Search over strain along [0001] under uniaxial stress for a set band gap in Si3Sn (R3m)

Calculations with RPBE, run in SIESTA, are used to find the strain along [0001] under uniaxial stress at which Si3Sn (R3m) has a band gap of 0.147 eV to within 0.004 eV. Runs can be performed only at -3, -1.5, 0 and +1.5 %.

At 0 %, the first result is 0.219 eV. This is too high, and one run does not show which way to move, so a second run is made at -3 %. It gives 0.149 eV. The result is close enough to the target, and no further runs are needed.